For SnS2 (CdI2 type), the number of layers is varied until the minimum direct gap is within 0.009 eV of 1.810 eV. The runs use PBE+D3(BJ) in CP2K. Results can be obtained for 1, 2, 3 and 4 layers, and for no setting in between or beyond.

The initial run is at 4 layers. It gives 1.624 eV. Starting from an extreme setting gave a value that is too low. That leaves settings on one side only, and the next run, with 3 layers, gives 1.669 eV. Continuing in the same direction, the next run is at 2 layers and yields 1.697 eV. The previous step did not go far enough, so 1 layer is tried next, with the result 1.806 eV. This is within the tolerance, and the search ends here.